### Target linear thermal expansion coefficient at 300 K search in crystals that contain yttrium

Goal: among 10 crystals that contain yttrium, find one with a linear thermal expansion coefficient at 300 K of 9.4 ×10⁻⁶/K within 0.2 ×10⁻⁶/K. Each candidate is calculated in turn with PBEsol using VASP 6.6.1.

Earlier calculations give the bulk modulus of each candidate:

| candidate | bulk modulus (GPa) |
|---|---|
| YCu5 (P6/mmm) | 126 |
| YVO4 (I4_1/amd) | 138 |
| Y2SeS (P4/mmm) | 95 |
| Na3Lu2YS6 (C2/m) | 51 |
| Y3ScSb4 (Pm-3m) | 66 |
| YSc3Sb4 (Pm-3m) | 69 |
| Y2CdHg (P4/mmm) | 69 |
| Y4CuIr3 (Im-3m) | 127 |
| Y4Se3S (Pm-3m) | 91 |
| LaY3S4 (Pm-3m) | 99 |

Guiding the choice is a trend from earlier results for crystals that contain yttrium: those with a higher bulk modulus mostly have a smaller linear thermal expansion coefficient at 300 K.

1. First up: Na3Lu2YS6, with a linear thermal expansion coefficient at 300 K of 17.0 ×10⁻⁶/K.
2. With the value too high, YCu5 is tried next for its higher bulk modulus of 126 GPa. Result: 13.1 ×10⁻⁶/K.
3. Since the result exceeds the target, YVO4 follows, with a higher bulk modulus of 138 GPa, and yields 3.8 ×10⁻⁶/K.
4. Drawing a straight line through the last two points suggests a bulk modulus of roughly 131 GPa, so Y4CuIr3 (127 GPa) is next. It gives 9.4 ×10⁻⁶/K.

This is the crystal that was looked for. It meets 9.4 ×10⁻⁶/K, and the search needed four runs.